This search asks at which thickness of a film with (11-20) faces the density of states near the Fermi level of NbN (WC type) reaches 0.469 states/eV per atom, within 0.008 states/eV per atom. PBEsol calculations in Quantum ESPRESSO 7.5 answer it. Runs exist only at the following settings: 5.9, 7.3, 8.8 and 10.3 Å.

At 7.3 Å, the first calculation yields 0.569 states/eV per atom.

Too high, but one run leaves the direction unknown. We therefore run at 5.9 Å, which yields 0.623 states/eV per atom.

We reverse the direction and run at 8.8 Å, which returns 0.561 states/eV per atom.

The value moves toward the target without reaching it. We continue to 10.3 Å and obtain 0.468 states/eV per atom.

The result is close enough to the target, and no further run is needed.